This study identifies, by calculation, the strain along [001] under uniaxial stress required for the density of HfTi3O8 (P2) to equal 5.630 g/cm³ within 0.004 g/cm³. All runs use MACE-MPA-0 as implemented in MACE. Runs are available exclusively at -2, -1, 0, +1 and +2 %, and no intermediate settings were examined.

Starting at -1 %, we obtain 5.671 g/cm³. The result to date is too high. It is established that stretching a crystal usually lowers its density, so the search continues with +1 %, for which a value of 5.630 g/cm³ is obtained. This value meets the target within the tolerance, and no further calculations are required.